## Matching a required formation energy across crystals that contain zinc

Among 8 crystals that contain zinc, the crystal with a formation energy of -2.0897 eV/atom, within 0.0700 eV/atom, was searched for by calculating candidates individually with revPBE+D3(BJ) in VASP 6.6.1.

The table below gives the mean nearest-neighbour distance of every candidate as known from previous calculations.

```
candidate          mean nearest-neighbour distance (Å)
MgZnAgSn (F-43m)                                2.9021
MgZnO2 (R-3m)                                   2.1094
MgZnO2 (Pmn2_1)                                 1.9748
MgZnO2 (P3m1)                                   1.9782
ZnHgTeS (R3m)                                   2.4516
Cu2ZnSnS4 (I-42m)                               2.2984
MgZn5O6 (P3m1)                                  1.9855
CaZn5O6 (P3m1)                                  2.0044
```

Among crystals that contain zinc, earlier results show that a larger mean nearest-neighbour distance generally goes with a higher formation energy. This trend guided the choice of candidates.

The initial candidate was MgZnAgSn, whose formation energy came out at -0.0119 eV/atom. With the result above the target, the search moved to MgZnO2 (R-3m), whose mean nearest-neighbour distance is smaller at 2.1094 Å, and obtained -2.0596 eV/atom. As the value lies within the tolerance, this is the crystal sought, found after two runs.